At which isotropic strain does the pressure of ZnSiP2 (chalcopyrite) reach -7.26 GPa, within 0.30 GPa? Calculations with LDA in the unnamed plane-wave code answer this. Each candidate setting must come from this list: +0.75, +1.5, +2.25 and +3 %.

A first calculation at +1.5 % yields -3.96 GPa. The current value is too high. It is known that compressing the lattice raises the pressure, so the search shifts to +2.25 % and finds -5.64 GPa. A linear estimate from the last two results points to about +2.97 %. We run the closest setting, +3 %, and get -7.13 GPa. The value falls inside the tolerance around the target, which ends the search after three runs.

Every run mentioned so far appears in the table below, listed in the order it took place.

```
strain (%),pressure (GPa)
1.5,-3.96
2.25,-5.64
3,-7.13
```